Here's a search for the strain along [001] under uniaxial stress at which Ba2TiSnO6 (P4/mmm) has a volume per atom of 14.042 Å³ (tolerance 0.010 Å³). All runs are PBE, done in Quantum ESPRESSO. Runs are limited to 0, +1, +2 and +3 %, and no other settings are available.

First run: 0 %, giving 13.829 Å³.

As the value is too low and stretching a crystal usually gives it more volume, the search shifts to +2 %. That run gave 13.967 Å³.

The linear estimate from the last two runs is about +3.1 %. I used the nearest available setting, +3 %, and got 14.040 Å³.

That sits within the tolerance of the target, so no further runs are needed. Total: three runs.